This brief records a search for the strain along the line at right angles to a shortest lattice vector under uniaxial stress that brings the film height of BiSbS3 (single layer) to 6.556 Å, to within 0.004 Å, using PET-OMat-S as implemented in UPET. The runs were restricted to -1.5, -0.75, 0, +0.75 and +1.5 %, and no other settings can be evaluated.

A first calculation is made at 0 %, with the result 6.548 Å. The first value lies below the target. To determine which way to proceed, a second calculation is made at -1.5 %, giving 6.587 Å. As -1.5 % and 0 % bracket the target, the search continues at -0.75 %, which lies between them. The value there is 6.568 Å. Between -0.75 % and 0 %, two neighbouring settings, the result passes through the target of 6.556 Å. Neither setting, however, gives a value within the tolerance, so the search finds no match. The nearest value is 6.548 Å, obtained with 0 %. Interpolating linearly gives an estimate of about -0.30 % for the target.